The target is a net spin moment per atom of 0.7 μB, within 0.1 μB. The candidates are 14 crystals of space group Fm-3m. Each run uses PBEsol in SIESTA on one candidate. Previous calculations provide the density of states near the Fermi level of all candidates. The table below lists them.

```json
[
  {"candidate": "ZrRuPb2O6", "DOS within 0.2 eV of the Fermi level (states/eV per atom)": 0.302},
  {"candidate": "K2LiMnF6", "DOS within 0.2 eV of the Fermi level (states/eV per atom)": 0.436},
  {"candidate": "Fe3Pd", "DOS within 0.2 eV of the Fermi level (states/eV per atom)": 0.944},
  {"candidate": "Na2LiMnF6", "DOS within 0.2 eV of the Fermi level (states/eV per atom)": 0.421},
  {"candidate": "Ni3Pd", "DOS within 0.2 eV of the Fermi level (states/eV per atom)": 1.704},
  {"candidate": "Sr2FeRuO6", "DOS within 0.2 eV of the Fermi level (states/eV per atom)": 0.470},
  {"candidate": "Rb2LiMnF6", "DOS within 0.2 eV of the Fermi level (states/eV per atom)": 0.450},
  {"candidate": "Ba2ScRuO6", "DOS within 0.2 eV of the Fermi level (states/eV per atom)": 0.335},
  {"candidate": "Co3Pd", "DOS within 0.2 eV of the Fermi level (states/eV per atom)": 1.081},
  {"candidate": "Cs2LiMnF6", "DOS within 0.2 eV of the Fermi level (states/eV per atom)": 0.473},
  {"candidate": "FeNi6Pt", "DOS within 0.2 eV of the Fermi level (states/eV per atom)": 1.126},
  {"candidate": "Sr2FeBiO6", "DOS within 0.2 eV of the Fermi level (states/eV per atom)": 0.171},
  {"candidate": "Sr2MgReO6", "DOS within 0.2 eV of the Fermi level (states/eV per atom)": 0.442},
  {"candidate": "Sr2CrFeSe6", "DOS within 0.2 eV of the Fermi level (states/eV per atom)": 0.911}
]
```

The choice of candidates is guided by earlier results. For crystals of space group Fm-3m, those with a higher density of states near the Fermi level mostly have a larger net spin moment per atom.

Candidate 1 is Sr2MgReO6, with a net spin moment per atom of 0.0 μB.

The value is below the target. The next candidate should have a higher density of states near the Fermi level. Sr2CrFeSe6 has 0.911 states/eV per atom, and it gives 0.6 μB.

The tolerance is met. The search ends after two runs.